## Finding a given electron affinity among films that contain tellurium

An electron affinity of 3.915 eV, within 0.040 eV, is sought among 8 films that contain tellurium. The electron affinity of each candidate is obtained separately from an HSE06 calculation in VASP. The geometries are taken from an earlier relaxation carried out with PBEsol.

The table below lists the band gap for each candidate, taken from earlier calculations.

```
candidate         crystal structure    film  band gap (eV)
Sc2Sb2Te5Se(010)                 Cm   4.0 Å           1.60
PdPtTe4(001)                 P2_1/c   6.6 Å           0.55
Ge2TeS(11-20)                   R3m   6.0 Å           0.86
Te5Se(100)                       C2  17.6 Å           0.86
BaAl2Te4(100)                  I422  16.9 Å           2.41
InTe(101)                    I4/mcm   5.4 Å           1.04
InCuTe2(110)                  I-42d   8.7 Å           1.54
HgCdTe2(11-20)                  R3m   4.6 Å           2.31
```

For films that contain tellurium, earlier calculations indicate that where the band gap is larger, the electron affinity is mostly smaller. This trend steers the search.

First to be calculated is InCuTe2(110), which comes out at 3.707 eV.

To bring the result up, a crystal with a smaller band gap is needed, and InTe(101), with a band gap of 1.04 eV, gives 3.889 eV.

With this the result falls inside the tolerance, which identifies the crystal that was looked for.